Search among 8 crystals that contain gallium for a maximum zone-centre phonon frequency without LO shift of 637.2 cm⁻¹, within 20.0 cm⁻¹. Each maximum zone-centre phonon frequency without LO shift is calculated separately, with MACE-MPA-0 in MACE 0.3.16. Candidates and their known mean atomic mass:

| candidate | structure | mean atomic mass (u) |
|---|---|---|
| TaGa | Cmmm | 125.34 |
| AlGa3P2N2 | Cmm2 | 40.76 |
| Y5GaN6 | P-6m2 | 49.86 |
| AlGaIn2S6 | R3 | 51.87 |
| NaGaSe2 | I4/mcm | 62.66 |
| Ca2GaAuO4 | P4/mmm | 51.36 |
| Y4GaAgHg2 | R-3m | 116.80 |
| YGaBN3 | P3m1 | 35.24 |

The choice rests on earlier results for crystals that contain gallium. In these, the maximum zone-centre phonon frequency without LO shift mostly falls as the mean atomic mass rises. The first candidate is AlGaIn2S6. Its maximum zone-centre phonon frequency without LO shift comes out at 330.9 cm⁻¹. The last result is too low. So a crystal with a lower mean atomic mass is next: AlGa3P2N2, with 40.76 u. It gives 445.3 cm⁻¹. Since the result is too low, the next candidate has a lower mean atomic mass. This is YGaBN3, with 35.24 u. Its result: 972.5 cm⁻¹. The search ends without a match. The results so far and the search rule place the wanted mean atomic mass between 35.24 u and 40.76 u. No untried candidate has a mean atomic mass in that range. The closest result was that of AlGa3P2N2, at 445.3 cm⁻¹.